Target: a density of 4.21 g/cm³ for Sc4Ti3O12 (R-3), within 0.02 g/cm³, set by share of Ti replaced by Zr. Runs use SevenNet-0+D3(BJ) in SevenNet. Runs can be performed at 0, 33.3, 66.7 and 100 % and at no other setting.

At 33.3 %, the first result is 4.31 g/cm³. This is too high, and one run does not show which way to go, so a second run follows at 66.7 %. It gives 4.53 g/cm³. Turning to the other side, a run at 0 % gives 4.20 g/cm³. This meets the target within the tolerance, and no further runs are needed. Exactly 4.21 g/cm³ lies at about 3.0 %, by interpolation between runs.